We search 9 crystals of space group P3m1 that contain nitrogen for a lattice parameter a of 3.20 Å, allowing 0.02 Å. The lattice parameter a of each candidate is computed separately with rev-vdW-DF2 in Quantum ESPRESSO. The known mean atomic mass of all candidates is listed in the following table.

```
candidate,mean atomic mass (u)
P4IN,44.1
Ga3B3P2N4,30.0
Ga3B3As2N4,37.3
Al2GaB3N6,20.0
AlIn2B3N6,31.1
Ga8As3N5,53.3
YAlB2N4,24.2
Al2B4Sb3N3,42.0
AlGaB2N4,21.8
```

For crystals of space group P3m1 that contain nitrogen, earlier results link a higher mean atomic mass to a larger lattice parameter a in most cases. Candidates are picked with this in mind. The first candidate is Ga3B3As2N4, and its lattice parameter a comes out as 2.78 Å. Since the value is below the target, we turn to Ga8As3N5, with a higher mean atomic mass of 53.3 u. It returns 3.21 Å. That meets the target of 3.20 Å within the tolerance. The search ends here, after two runs.